Biaxial strain in the (0001) plane and the density of Ga4Se3S (P3m1)

Calculations with SevenNet-0+D3(BJ) in SevenNet show at which biaxial strain in the (0001) plane the density of Ga4Se3S (P3m1) comes to 4.655 g/cm³, within 0.010 g/cm³. We can compute results at -2, -1, 0, +1 and +2 %, and at no other setting.

At 0 %, the first run yields 4.766 g/cm³. A value that is too high calls for a change of setting. Since stretching a crystal usually lowers its density, the change went toward +2 %. This gave 4.622 g/cm³.

The target lies between the results at 0 % and +2 %. The next run is at +1 %, between the two. It gives 4.692 g/cm³. No setting meets the target of 4.655 g/cm³. It falls between the results for +1 % and +2 %, which are neighbours. Both miss the tolerance. +2 % comes closest, at 4.622 g/cm³. Linear interpolation places the target near +1.5 %.